Among 12 crystals of space group R-3m, one is sought whose maximum zone-centre phonon frequency without LO shift lies within 20 cm⁻¹ of 636 cm⁻¹. Candidates are calculated one after the other, using LDA in CP2K. The table below gives the known mean atomic mass of every candidate.

```
candidate	mean atomic mass (u)
In2Te3	122
NiI2	104
Si3Sn	51
HgPbI4	153
ZnPbI4	130
GaAgO2	52
Ca2SbI	82
As2Te2S	87
YAlN2	36
CdPbI4	138
ZnGeN2	42
KScTe2	85
```

Within crystals of space group R-3m, the maximum zone-centre phonon frequency without LO shift is mostly lower where the mean atomic mass is higher. Earlier results show this trend. It guides which candidate comes next.

The first run is for KScTe2. Its maximum zone-centre phonon frequency without LO shift is 246 cm⁻¹.

The result is below the target. The next candidate should have a lower mean atomic mass. ZnGeN2, at 42 u, gives 644 cm⁻¹.

The crystal meets the target. No further candidates are needed.